Matching a wanted bulk modulus within crystals of two elements

The aim is to find, among 12 crystals of two elements, a crystal with a bulk modulus of 201.1 GPa, accepted within 7.0 GPa. Each candidate is calculated separately with optB88-vdW, using SIESTA 5.4.2. The table below lists the mean nearest-neighbour distance of each candidate, taken from earlier calculations.

| candidate | structure | mean nearest-neighbour distance (Å) |
|---|---|---|
| SnS2 | CdI2 type | 2.6389 |
| HfTe2 | Pa-3 | 2.9209 |
| HgTe | NiAs type | 3.0859 |
| ZrO2 | P4_2/mnm | 2.1136 |
| CoIr | P4/mmm | 2.5971 |
| PbF2 | fluorite | 2.5928 |
| Na2Zn | I4/mcm | 2.9497 |
| NaBi | P4/mmm | 3.4446 |
| LiMg | CsCl type | 2.9710 |
| TiPd3 | Cu3Au type | 2.7729 |
| HgTe | wurtzite | 2.8724 |
| AlPt | CsCl type | 2.6943 |

In earlier results for crystals of two elements, the bulk modulus mostly falls as the mean nearest-neighbour distance rises, so that a larger mean nearest-neighbour distance goes with a lower bulk modulus. The candidates are chosen accordingly.

The first crystal to be calculated is Na2Zn, and the result is 21.7 GPa. Because the value is too low, the search turns to ZrO2, which has a smaller mean nearest-neighbour distance (2.1136 Å). The calculation gives 202.7 GPa. This crystal is the one that was looked for, so the search ends here.